Tuning the minimum direct gap of TiSiC2 (P-4m2) by biaxial strain in the (110) plane

At what biaxial strain in the (110) plane does TiSiC2 (P-4m2) have a minimum direct gap of 0.27 eV, within 0.01 eV? PBEsol runs in VASP are used to find out. At -2, -1, 0, +1 and +2 % a run is possible, and at no other setting.

A first calculation at 0 % returns 0.36 eV. The value exceeds the target. To find the direction, a second run is made at +2 %. Result: 0.25 eV. The target lies between the results at 0 % and +2 %. So +1 %, between them, comes next. It gives 0.31 eV. The search ends without a match. Between the neighbouring settings +1 % and +2 % the target of 0.27 eV is crossed, yet both results miss the tolerance. +2 % comes closest, at 0.25 eV. Linear interpolation puts the target near +1.7 %.

Listed here in chronological order are all the runs just described.

| strain (%) | minimum direct gap (eV) |
|---|---|
| 0 | 0.36 |
| 2 | 0.25 |
| 1 | 0.31 |